Adjustment of pressure to reach the required mean nearest-neighbour distance of In8Te6SeS (Cmm2)

The task was to find the pressure at which the mean nearest-neighbour distance of In8Te6SeS (Cmm2) reached 2.860 Å, within 0.002 Å. This was determined with PET-MAD-S 1.6 calculations in UPET 0.3.1. The available runs covered 0, 1, 2 and 3 GPa, and nothing in between or beyond.

A first calculation at 2 GPa returned 2.874 Å. Because pressure usually brings the atoms closer together, and because the value so far was too high, the search continued with 3 GPa. This run gave 2.861 Å. That value lay within the tolerance, and the search was closed.